# On the defect formation energy of aluminium vacancies and the search for a target value

A crystal with a defect formation energy of 3.7 eV within 0.4 eV is sought among 16 aluminium vacancies. The calculations, performed one candidate at a time, employ PBE in Quantum ESPRESSO 7.5.

The outward shift of the neighbours of each candidate, known from earlier calculations, is listed below.

\begin{tabular}{lrrr}
\hline
candidate & crystal structure & defect & mean outward shift of neighbours (Å) \\
\hline
AlInAsP & Pm & Al vacancy (site 2 of 3), cell of 23 atoms & -0.26 \\
AlIn3P4 & Pmm2 & Al vacancy, cell of 31 atoms & -0.04 \\
Al2Ga4PN5 & P3m1 & Al vacancy (site 2 of 2), cell of 35 atoms & 0.48 \\
Al2PN & P3m1 & Al vacancy (4-fold site), cell of 35 atoms & 0.21 \\
LaAlO3 & I4/mcm & Al vacancy, cell of 39 atoms & 0.12 \\
AlN & zinc blende & Al vacancy, cell of 53 atoms & 0.22 \\
Al2CS & R3m & Al vacancy (4-fold site), −2\% biaxial strain in the (0001) plane, cell of 27 atoms & 0.36 \\
GaAlN2 & P3m1 & Al vacancy, cell of 35 atoms & 0.24 \\
BaAlCdSi2 & P3m1 & Al vacancy, cell of 29 atoms & -0.79 \\
AlCuPt2 & Pmmm & Al vacancy, +1\% biaxial strain in the (100) plane, cell of 31 atoms & -0.01 \\
TiAlNi2 & Heusler & Al vacancy, cell of 31 atoms & 0.00 \\
AlIn3O6 & R3 & Al vacancy, cell of 39 atoms & 0.23 \\
Al5GaIn2N8 & P3m1 & Al vacancy (site 5 of 5), cell of 47 atoms & 0.33 \\
Zr10Al6O & P-31m & Al vacancy, cell of 33 atoms & -0.05 \\
Ti2AlN & P6\_3/mmc & Al vacancy, cell of 31 atoms & -0.01 \\
AlAs & zinc blende & Al vacancy, cell of 53 atoms & -0.08 \\
\hline
\end{tabular}

Earlier results for aluminium vacancies show that those with a larger outward shift of the neighbours mostly also have a higher defect formation energy. This tendency guides the choice of candidates.

The initial candidate, the Al vacancy in AlIn3O6, returns a defect formation energy of 12.0 eV. This result is too high, so a crystal with a smaller outward shift of the neighbours is chosen next: the Al vacancy in BaAlCdSi2, with an outward shift of the neighbours of -0.79 Å. It gives 0.3 eV. The result being too low, the search proceeds to the Al vacancy in AlInAsP, whose outward shift of the neighbours of -0.26 Å is larger. It returns 3.9 eV. Its result meets the target of 3.7 eV, so this is the crystal that was looked for.